## What strain along [1-100] under uniaxial stress gives TaSiC2 (P6_3mc) the wanted mean nearest-neighbour distance

Target for TaSiC2 (P6_3mc): a mean nearest-neighbour distance of 1.956 Å, within 0.001 Å. I vary the strain along [1-100] under uniaxial stress and calculate each setting with PET-OMAD-S in UPET. Runs are possible at -2.25, -1.5, -0.75 and 0 % only, so I have to work with those points.

The first setting I try is −2.25 %. Result: 1.943 Å. Stretching a crystal usually moves its atoms apart. With the current value too low, that points me to −0.75 %, and the run there gives 1.953 Å.

From a straight line through the last two runs the target should lie at about −0.30 %. At 0 %, the closest I can use, I get 1.956 Å. This is close enough to 1.956 Å, and the search ends.